At which pressure does the mean nearest-neighbour distance of BiSbS3 (Immm) come to 2.644 Å, within 0.001 Å? Calculations with r2SCAN+D3(BJ) in VASP give the answer. Calculations are available only at the following settings: 0, 2, 4 and 6 GPa.

The first run, at 4 GPa, gives 2.628 Å. The value so far is too low. Since pressure usually brings the atoms closer together, the next run moves to 2 GPa, which gives 2.637 Å. Drawing a straight line through the last two results, we expect the target at about 0.4 GPa. The run at 0 GPa, the nearest setting we can use, gives 2.644 Å. This is within the tolerance, so the search stops here.